At which pressure does the volume per atom of Zr2Hf5N7 (C2/m) reach 11.119 Å³, within 0.020 Å³? This is answered here by calculations with PET-OMAD-S in UPET. Keep in mind that runs exist only for 0, 3, 6 and 9 GPa, so the answer must be one of these settings.

At 0 GPa, the starting point, the result is 11.487 Å³.

The value so far is too high. Since pressure lowers the volume per atom, the next setting to try is 3 GPa, which gives 11.360 Å³.

Drawing a straight line through the last two points gives about 8.7 GPa for the target. The nearest setting we can use is 9 GPa. It gives 11.112 Å³.

This is within the tolerance, so the search ends here.

The table below lists every run described above, in the order in which it was carried out.

| pressure (GPa) | volume per atom (Å³) |
|---|---|
| 0 | 11.487 |
| 3 | 11.360 |
| 9 | 11.112 |